Among 12 crystals that contain oxygen, which one comes to a transverse speed of sound of 4.4 km/s, within 0.1 km/s? To find out, PET-OMat-S calculations are run in UPET, one crystal at a time.

The volume per atom of each candidate is known from earlier calculations:

| candidate | structure | volume per atom (Å³) |
|---|---|---|
| Mn2ZnCd3O6 | Cm | 15.232 |
| Sc2AlGaO6 | R3 | 10.649 |
| Li2ScGaO4 | C2/m | 9.828 |
| TiO | Pm-3m | 11.252 |
| Ta2NbAsO10 | Cm | 13.226 |
| LaLuO3 | P-6m2 | 20.011 |
| Re3MoO12 | Cmmm | 13.678 |
| HfNb3O8 | Pmmm | 12.453 |
| ScVB2O6 | R-3 | 9.853 |
| NaNiO2 | C2/m | 10.229 |
| Ba2VBiO6 | I4/m | 15.232 |
| K2ZrMoO6 | P4/mmm | 13.623 |

Earlier results for crystals that contain oxygen show that those with a larger volume per atom mostly have a lower transverse speed of sound. This guides the choice of the next candidate. The first candidate is LaLuO3, with a transverse speed of sound of 2.3 km/s. The result is too low. We move to a crystal with a smaller volume per atom, Re3MoO12 (13.678 Å³), which gives 4.4 km/s. The result is within the tolerance. This is the crystal we were searching for.